## In search of the right strain along [0001] under uniaxial stress: the transverse strain of Si5Ge6Pb (P3m1)

At which strain along [0001] under uniaxial stress does the transverse strain of Si5Ge6Pb (P3m1) come to -0.32 %, within 0.06 %? I tried to answer this with SevenNet-l3i5 calculations in SevenNet 0.13.0. Only the following settings could be computed: -2, -1, +1 and +2 %.

At -1 %, the result is 0.30 %. So far the value was too high. It is well established that a crystal that is stretched in one direction usually shrinks across it, so the next setting to try was +2 %, and it gave -0.61 %. By a straight line through the last two points, the target should lie around +1.0 %. At +1 %, the nearest setting, the result is -0.31 %. That is close enough to the target of -0.32 %, so the search ends after three runs.